A target effective hole mass among crystals that contain indium

Which of 12 crystals that contain indium has an effective hole mass of 0.312 mₑ, within 0.020 mₑ? We compute the effective hole mass one candidate at a time with PBEsol in the unnamed code.

The band gap of each candidate is known from earlier calculations and listed below.

```
candidate      structure  band gap (eV)
Ga3In2N5           I-4m2          0.498
Al5In2Sb3AsP3         Cm          0.570
AlIn2N3             Immm          0.908
GaIn6P7              R3m          0.455
LaInSe3             Pnma          0.885
Al5InP6             P31m          1.748
Al3GaIn2P6          P31m          1.434
MgAlInO4             R3m          2.576
YSc2In2N5            R3m          1.173
YGa2InN4            P3m1          0.768
In2IBr              C2/m          0.827
Al3Ga2InAs2P4         P1          1.286
```

Among crystals that contain indium, a larger band gap has mostly gone with a larger effective hole mass in earlier results. The choice follows this.

First up is MgAlInO4: 2.563 mₑ. Too high. Next is Ga3In2N5, with the smaller band gap of 0.498 eV, giving 0.171 mₑ. A straight line through the last two results puts the target at a band gap of about 0.620 eV. Closest among those left is Al5In2Sb3AsP3 (0.570 eV), which gives 0.298 mₑ. This lies close enough to the target of 0.312 mₑ, which makes this crystal the answer.